Here the pressure serves as the setting to be tuned. The goal is a volume per atom of 15.986 Å³ for YOs2ReSi2 (Cmmm), within 0.020 Å³, as calculated with optB86b-vdW in VASP 6.6.1. The search is restricted to 0, 1.5, 3, 4.5 and 6 GPa, since runs are possible at these settings alone.

The first run, at 1.5 GPa, gives 16.299 Å³.
The value obtained so far was too high. It is known that pressure lowers the volume per atom. The next run therefore used 4.5 GPa, on the side this points to. It gave 16.092 Å³.
The last two runs suggest, by a linear estimate, a setting of about 6.0 GPa. The closest available one is 6 GPa. It gives 15.994 Å³.
The target was 15.986 Å³, and this result lies within the tolerance. The search therefore ends.